### Search among crystals of two elements for a given density

One candidate at a time, the density of 8 crystals of two elements is calculated with PBE in ABINIT 10.8.3 until one lies within 0.400 g/cm³ of 2.697 g/cm³.

The table below lists the mean atomic mass, already known, for each candidate.

```
candidate        mean atomic mass (u)
Al4C3 (R-3m)                    20.57
AgIr (WC type)                 150.05
TiW4 (I4/m)                    156.65
YCd3 (Fm-3m)                   106.53
TiRh (P4/mmm)                   75.39
CoAg (WC type)                  83.40
VC (rock salt)                  31.48
TiN (rock salt)                 30.94
```

Among crystals of two elements, a higher mean atomic mass has mostly gone with a higher density in earlier results. The choice of candidates follows this trend.

First in line is TiW4, whose density is 16.203 g/cm³. The value lies above the target, so the search turns to a lower mean atomic mass and takes Al4C3, at 20.57 u. This gives 2.926 g/cm³. Its value matches the target of 2.697 g/cm³ within the tolerance, so the search ends here.